### Search among films that contain tin for a target surface energy

Which of 14 films that contain tin has a surface energy of 0.925 J/m², within 0.050 J/m²? To answer this, PET-OMat-S calculations in UPET 0.3.1 were run for one candidate at a time. The mean nearest-neighbour distance of each candidate was known from earlier calculations and is listed below.

```
candidate         crystal structure    film  mean nearest-neighbour distance (Å)
InSnBi(100)                    I4mm   5.4 Å                                 3.20
CuAuSn2(010)                   Imm2  10.7 Å                                 2.67
Si2GeSnC2(11-20)               P3m1   7.1 Å                                 1.98
TiCo2Sn(110)                Heusler   4.2 Å                                 2.37
Li2SnPb(110)                Heusler   7.4 Å                                 3.01
Cu3AuSn4(010)                  C2/m   8.5 Å                                 2.63
InAg2Sn(010)                 P2_1/m   7.4 Å                                 2.94
IrSn4(001)                     Ccce   9.5 Å                                 2.68
CuAuSn(100)                  I4/mmm   8.1 Å                                 2.68
Cu3Sn(100)                     Pmmn   8.5 Å                                 2.63
SiSnC2(110)                   I-42d  10.1 Å                                 1.93
Cd2SnTe3(100)                I4/mmm   4.4 Å                                 2.87
CdRh2Sn(110)                Heusler   9.0 Å                                 2.74
Ge2SnTe2S(010)                   Cm   6.3 Å                                 2.63
```

The search drew on earlier results for films that contain tin, in which a larger mean nearest-neighbour distance mostly coincided with a lower surface energy. First, InSnBi(100) was calculated. Its surface energy came out as 0.268 J/m². Since the value fell short of the target, CdRh2Sn(110) was chosen for its smaller mean nearest-neighbour distance of 2.74 Å. Its result was 0.933 J/m². With this result inside the tolerance, the crystal was identified and no further candidates were examined. The search used two runs.